We look for the isotropic strain that gives BeTe (zinc blende) a band gap of 2.31 eV, to within 0.01 eV, using r2SCAN in the unnamed plane-wave code. The setup allows runs at -3, -2.5, -2, -1.5, -1, -0.5 and 0 % and at no other settings.

We start at -2 % and get 2.22 eV. Too low so far, and the direction is unclear from a single run. We add a run at -1.5 %: 2.26 eV. Drawing a straight line through the last two points puts the target near -0.87 %. At -1 %, the nearest option, we obtain 2.30 eV. This is within the tolerance, so the search stops here.